Which of the crystals of four elements meets a maximum zone-centre phonon frequency without LO shift target

The search covers 12 crystals of four elements. Sought: a maximum zone-centre phonon frequency without LO shift of 871.6 cm⁻¹ within 20.0 cm⁻¹, calculated with LDA in VASP 6.6.1, one candidate per run.

Each candidate's mean atomic mass is already available:

| candidate | mean atomic mass (u) |
|---|---|
| BaSrZr2O6 (Fm-3m) | 50.3 |
| Zr2SnPbO6 (Pmm2) | 60.4 |
| MnCoAgSn (F-43m) | 85.1 |
| Ba2HfPbO6 (P4/mmm) | 75.6 |
| ZrHfSi2O8 (I-4m2) | 37.8 |
| BaSrTi2O6 (Fm-3m) | 41.7 |
| NaTiAsCl (R3m) | 45.3 |
| BaSrHf2O6 (Fm-3m) | 67.8 |
| SrTi2PbO6 (Fm-3m) | 48.7 |
| ZrTiGe2O6 (P4mm) | 38.0 |
| SrCaHf2O6 (Imm2) | 58.1 |
| Mg6ZnCdSe8 (Cmmm) | 59.7 |

Among crystals of four elements, those with a higher mean atomic mass have mostly had a lower maximum zone-centre phonon frequency without LO shift in earlier results. The choice follows this trend.

For ZrHfSi2O8, calculated first, the result is 1029.6 cm⁻¹. A higher mean atomic mass should lower the result. Candidate NaTiAsCl (45.3 u) gives 305.0 cm⁻¹. The last two results, joined by a straight line, place the target near a mean atomic mass of 39.4 u. Of the remaining candidates, ZrTiGe2O6 (38.0 u) is closest. Result 883.8 cm⁻¹. That matches the target within tolerance. The search ends with this crystal.